## Search among crystals of space group P4/nmm that contain oxygen for a target mean nearest-neighbour distance

Which of 9 crystals of space group P4/nmm that contain oxygen has a mean nearest-neighbour distance of 2.24 Å, within 0.03 Å? Candidates are calculated one at a time with PET-OMAD-S in UPET.

The mean atomic mass is available for all candidates and appears in the following table.

```
candidate,mean atomic mass (u)
CuBiSeO,92
MgPbO2,66
LaCuSO,63
Zn3SiO5,34
CrWO6,41
LaOF,58
NbPO5,29
ZrSeO,62
CuSnO2,54
```

We rely on a trend found in earlier results for crystals of space group P4/nmm that contain oxygen. A higher mean atomic mass there mostly comes with a larger mean nearest-neighbour distance. This trend informs which candidate to try. For Zn3SiO5, the first candidate, the mean nearest-neighbour distance is 1.79 Å. The result is below the target. A higher mean atomic mass is chosen next: ZrSeO, with 62 u, which gives 2.41 Å. A linear estimate gives a mean atomic mass of about 54 u. Among the remaining candidates, CuSnO2 comes closest at 54 u. It gives 2.08 Å. Drawing a straight line through the last two results gives a mean atomic mass near 58 u. LaOF, with a mean atomic mass of 58 u, is the nearest candidate left and yields 2.39 Å. By the search rule and the results so far, the wanted crystal should have a mean atomic mass from 54 u to 58 u. Among the untried candidates, none has a mean atomic mass in this range. The search therefore ends here. The closest result is 2.39 Å, obtained for LaOF.